Candidates from crystals of four elements with a target effective electron mass

The aim is to find, among 12 crystals of four elements, one with an effective electron mass of 0.16 mₑ, within 0.03 mₑ. Candidates are calculated one by one with MS2 in VASP. The structures used here come from an earlier relaxation with PBEsol. Candidates and their minimum direct gap, from prior calculations:

```
candidate	structure	minimum direct gap (eV)
Al7GaSb4As4	Cm	0.81
AlGaIn2N4	P3m1	0.50
Sr2NbBiO6	Pmm2	2.16
MgAg2SiS4	I-4	2.36
BaSrZr2O6	P4/mmm	3.89
BaSrTi2O6	P4mm	2.63
HfSi2SnO8	I-4m2	3.34
ScInCu2O4	C2/m	1.31
LiIn2CuSe4	I-4	0.75
AgBi2S3Br	P2_1/m	1.41
BaHf2PbO6	P4/mmm	3.75
Sc2In2BN5	Cm	0.94
```

Earlier results for crystals of four elements show that those with a larger minimum direct gap mostly have a larger effective electron mass. This guides the choice.

For MgAg2SiS4, the first candidate, the effective electron mass comes out as 0.25 mₑ.

This is too high, so the next candidate has a smaller minimum direct gap: AgBi2S3Br, with 1.41 eV. It gives 0.30 mₑ.

The result for AgBi2S3Br lies further from the target, although the minimum direct gap suggested otherwise. The search continues with this in mind. Since the value is above the target, a candidate with a smaller minimum direct gap follows: Al7GaSb4As4, at 0.81 eV. Result: 0.17 mₑ.

This crystal meets the criterion, so no further candidates are checked.